The question is which of 13 crystals that contain rhodium has a transverse speed of sound of 3.00 km/s, within 0.05 km/s. I calculated the transverse speed of sound for one candidate at a time, with PET-MAD-S 1.6 in UPET. The volume per atom of every candidate is already known from earlier calculations. I have listed them below.

```
candidate           volume per atom (Å³)
RhMo3 (Pm-3n)                       15.2
Hf3Rh3Si2Ge (P-6)                   15.7
Hf2Rh (I4/mcm)                      19.2
NbV3Rh12 (Im-3m)                    13.7
RhW (P4/mmm)                        14.6
AlGaRh2 (Heusler)                   13.3
Al3Rh (Cu3Au type)                  14.0
RhRu3 (P-6m2)                       13.6
CuRh3 (Cu3Au type)                  13.3
ZrV3Rh12 (Im-3m)                    13.9
Li2AlRh (F-43m)                     13.2
LiIn2Rh (Heusler)                   16.8
Hf3Rh3SiGe2 (P-6)                   16.1
```

I went by a trend seen in earlier results for crystals that contain rhodium. Those with a larger volume per atom mostly have a lower transverse speed of sound.

The search began with LiIn2Rh. That gives 2.16 km/s.

This falls short. Al3Rh has a smaller volume per atom, 14.0 Å³, so I tried it next. It gives 3.44 km/s.

A straight line through the last two results puts the target at a volume per atom of about 15.0 Å³. RhMo3 comes nearest among those left, at 15.2 Å³. It gives 3.01 km/s.

That settles it, after three runs in total.